The task is to find, among 11 crystals of three elements, a crystal with a band gap of 7.5 eV, within 0.2 eV. The band gap is computed for one candidate after another, using PBEsol0 in VASP 6.6.1. The geometries used here come from an earlier relaxation with r2SCAN.

For all candidates, the mean atomic mass is known in advance. The values are as follows.

| candidate | structure | mean atomic mass (u) |
|---|---|---|
| InAgSe2 | I-42d | 95 |
| TaPO5 | C2/c | 42 |
| Na4PbO3 | Cc | 43 |
| LiInTe2 | I-42d | 94 |
| Na4GeO3 | Cc | 27 |
| AlCuSe2 | I-42d | 62 |
| GaInSb2 | P3m1 | 107 |
| Si3PbO8 | Immm | 35 |
| TiSi3O8 | Cmmm | 22 |
| MgSiO3 | P2_1/c | 20 |
| Sc3GaN4 | C2/m | 33 |

Among crystals of three elements, a higher mean atomic mass mostly goes with a smaller band gap. This is known from earlier results. It helps us choose the next candidate.

1. A first calculation for Na4PbO3 yields a band gap of 3.7 eV.
2. The result falls short of the target. The next candidate should have a lower mean atomic mass. We take MgSiO3, whose mean atomic mass is 20 u, and obtain 7.4 eV.

The value matches the target within the tolerance. This crystal is the one sought, found after two runs.